Calculations with UPET at the PET-MAD-S 1.6 level were used to find the pressure for which the change in volume per atom of ReWO6 (P4/mmm) lies within 0.2 % of -1.6 %. I could run the calculations only at the following settings: 2.5, 5, 7.5 and 10 GPa.

At 7.5 GPa, the first calculation yielded -2.9 %. Too low a value and no indication of direction led to a second run, at 2.5 GPa, which yielded -1.0 %. A linear estimate from the last two results puts the target near 4.1 GPa. I used the closest available setting, 5 GPa, which gave -2.0 %. This search found no suitable setting. For the neighbouring settings 2.5 GPa and 5 GPa, the results lie on either side of -1.6 %, each outside the tolerance. I take 5 GPa, at -2.0 %, as the closest, and linear interpolation suggests about 4.0 GPa.